This record asks which of 8 antimony-doped crystals has a substitution energy of 6.14 eV, to within 0.20 eV. The substitution energy is calculated for one candidate at a time with PET-OMat-S in UPET. Previous calculations supply the change in volume per atom of each candidate, shown in the table that follows.

| candidate | crystal structure | defect | change in volume (%) |
|---|---|---|---|
| Zn2BeHgTe4 | Pmm2 | Sb-doped, cell of 32 atoms | -0.1 |
| La2TiPbO6 | R-3 | Sb-doped, cell of 40 atoms | 1.5 |
| Mo3Ge | Pm-3n | Sb-doped, cell of 32 atoms | 1.2 |
| Zn6TeSeS4 | P3m1 | Sb-doped, cell of 48 atoms | -0.4 |
| CdHg2Te3 | P3m1 | Sb-doped, cell of 24 atoms | -0.3 |
| PbSe | rock salt | Sb-doped, cell of 32 atoms | 0.3 |
| Ge3Sn | R3m | Sb-doped, +0.5% biaxial strain in the (0001) plane, cell of 28 atoms | 0.9 |
| SiO2 | P4_2/mnm | Sb-doped, cell of 24 atoms | 7.0 |

Earlier work on antimony-doped crystals suggests that their changes in volume per atom and substitution energies mostly rise together, a larger change in volume per atom going with a higher substitution energy. That guided the selection here.

1. A first calculation for Sb-doped Mo3Ge returns 1.09 eV.
2. As the result falls short of the target, the next candidate has a larger change in volume per atom. Sb-doped SiO2 (7.0 %) yields 7.20 eV.
3. The value is above the target, so Sb-doped La2TiPbO6 is chosen for its smaller change in volume per atom of 1.5 %. Its result is 5.09 eV.

The search ended without a match. On the results gathered and the rule that guided the search, the wanted crystal should have a change in volume per atom between 1.5 % and 7.0 %, but none of the untried candidates falls in that range. The closest result was that of Sb-doped La2TiPbO6, at 5.09 eV.